## Searching crystals of three elements for a given minimum direct gap

Among 9 crystals of three elements, one with a minimum direct gap of 1.619 eV is sought, within 0.100 eV. The minimum direct gap comes from r2SCAN+D4 runs in the unnamed plane-wave code, one candidate after the other. Structures had been relaxed with r2SCAN before these calculations.

Candidates with their known mean atomic mass:

| candidate | structure | mean atomic mass (u) |
|---|---|---|
| CaSb2O6 | P-31m | 42.18 |
| AlPO4 | I-4 | 20.33 |
| In2TeS | Pmn2_1 | 97.32 |
| Ga7Sb4As3 | Cm | 85.70 |
| MgCd2Se3 | Cc | 81.01 |
| MgSiP2 | I-42d | 28.58 |
| HgZnTe2 | R3m | 130.29 |
| CuPN2 | I-42d | 30.63 |
| AlIn5As6 | Cm | 87.55 |

For crystals of three elements, earlier results link a higher mean atomic mass to a smaller minimum direct gap in most cases, which helps pick the next candidate.

The first candidate is HgZnTe2, with a minimum direct gap of 0.366 eV.

The last result is too low. A lower mean atomic mass points to In2TeS (97.32 u), which gives 1.590 eV.

The result lies within the tolerance, so this is the crystal being sought.